For Hg2TeS (P-4m2), the goal is a strain normal to the plane of -1.398 %, with a tolerance of 0.100 %. The setting to vary is the biaxial strain in the (001) plane, and each run is a MACE-MPA-0 calculation in MACE 0.3.16. The available runs cover -1, -0.5, +0.5 and +1 % and nothing in between.

At +0.5 %, the first calculation yields -0.699 %. It is known that a crystal that is stretched in a plane usually gets thinner across it. With the current value too high, the search moves to +1 % and obtains -1.400 %. With the target reached within the tolerance, no further runs are needed. In total the search took two runs.